At which pressure does the volume per atom of Si4GeC5 (R3m) reach 10.84 Å³, within 0.02 Å³? Calculations with rev-vdW-DF2 in VASP 6.6.1 answer this. Calculations are available only at the following settings: 0, 1.5, 3 and 6 GPa.

A first run at 3 GPa yields 10.61 Å³. The value so far is too low. Since pressure lowers the volume per atom, the next setting should lie on the side this indicates, so we try 0 GPa. It gives 10.83 Å³. The result lies within the tolerance, so no further runs are needed.